**Screening crystals of space group R-3 for a wanted value of the band gap**

Which of 11 crystals of space group R-3 has a band gap of 2.69 eV, within 0.20 eV? The band gap is calculated for one candidate at a time with PBEsol in VASP. Before the search starts, the mean nearest-neighbour distance of the candidates is already available from earlier calculations. The values are collected here.

```
candidate,mean nearest-neighbour distance (Å)
MgTiBi2O6,2.057
CsAlC2O6,1.524
KBrF6,2.012
Ba2LaIrO6,2.163
ScAlBi2O6,2.034
Li3SbSe3,2.591
HfCdB2O6,1.546
SnPb6Se7,3.017
Ba2SrSeO6,2.097
AlIn2RuO6,1.962
Ba2Zr2Ti3O12,1.999
```

In earlier results for crystals of space group R-3, those with a larger mean nearest-neighbour distance mostly had a smaller band gap. This trend is used to decide which candidate to try next.

Starting with KBrF6, the calculated band gap is 3.89 eV. The result lies above the target, which points to a larger mean nearest-neighbour distance. The next candidate is Ba2LaIrO6, with 2.163 Å, and it gives 0.00 eV. A linear estimate from the last two results places the target near a mean nearest-neighbour distance of 2.059 Å. The closest remaining candidate is MgTiBi2O6, with 2.057 Å, which yields 2.47 eV. A straight line through the last two results puts the target at a mean nearest-neighbour distance of about 2.048 Å. Of the remaining candidates, ScAlBi2O6 comes nearest (2.034 Å), and it gives 2.61 eV. The deviation is within the tolerance. The crystal sought has therefore been found after four runs.